The question is at which share of Ni replaced by Co the density of MnNi6Pt (Fm-3m) reaches 11.05 g/cm³, within 0.01 g/cm³. I answered it with PBEsol calculations in VASP. The settings available are 0, 33.3, 66.7, 83.3 and 100 %. No other values can be run.

A first calculation at 83.3 % comes out at 11.14 g/cm³.

Too high, but a single run doesn't show the trend. A second run at 66.7 % gives 11.11 g/cm³.

A linear estimate from the last two runs says about 34 %. So the next run is at 33.3 %, the nearest available, giving 11.09 g/cm³.

The direction was right, but the change was too small. Going further, to 0 %, gives 11.06 g/cm³.

That meets the target within the tolerance, and the search ends here.